Biaxial strain in the (100) plane needed for a given volume per atom in Pt4SiGe3 (Pm)

At what biaxial strain in the (100) plane does the volume per atom of Pt4SiGe3 (Pm) come to 17.214 Å³, within a tolerance of 0.030 Å³? Calculations with optB88-vdW in CP2K are used to find out. For this question the available runs cover 0, +1, +2 and +3 % only.

A first calculation at +3 % returns 17.442 Å³. The value so far is too high, and since stretching a crystal usually gives it more volume, the next setting to try is +2 %, which gives 17.278 Å³.

Still short of the target after a step in the right direction, the next run goes on to +1 % and gives 17.118 Å³. The search ends without a setting inside the tolerance. The target of 17.214 Å³ lies between the results for +1 % and +2 %, which are neighbours among the available settings, but both miss it. The closest is +2 %, with 17.278 Å³. Interpolating linearly between them places the target at roughly +1.6 %.